Target: a volume per atom of 11.91 Å³ for TiCd2GeO6 (R3), within 0.02 Å³, to be reached by adjusting the biaxial strain in the (0001) plane. Runs use SevenNet-0 in SevenNet 0.13.0. The settings open to us are limited to -2, -1, 0, +1 and +2 %.

The first run, at +2 %, gives 12.34 Å³.

Current result too high, and stretching a crystal usually gives it more volume, so the search moves to 0 %. Result: 12.08 Å³.

A linear estimate from the last two runs points to about -1.3 %. The closest available setting, -1 %, gives 11.95 Å³.

Not far enough yet. The next run, further along at -2 %, gives 11.83 Å³.

No setting meets the target of 11.91 Å³. The results of -2 % and -1 %, neighbouring settings, lie on either side of it, but neither is within the tolerance. Closest is -1 %, with 11.95 Å³. A straight line between the two results reaches 11.91 Å³ at about -1.3 %.